For ZrTiSnPbO6 (Imm2), the biaxial strain in the (001) plane giving a minimum direct gap of 1.871 eV within 0.020 eV is sought by calculation (PBEsol, VASP). Only the following settings are open for runs: -1.2, 0, +1.2 and +2.4 %.

Starting at 0 %, the result is 2.129 eV.

Result too high, direction unknown from one point. Run at +1.2 % gives 1.990 eV.

Straight-line estimate: +2.2 %. Next run at the nearest available setting, +2.4 %. Result 1.860 eV.

That meets the target 1.871 eV within tolerance. Search stopped after three runs.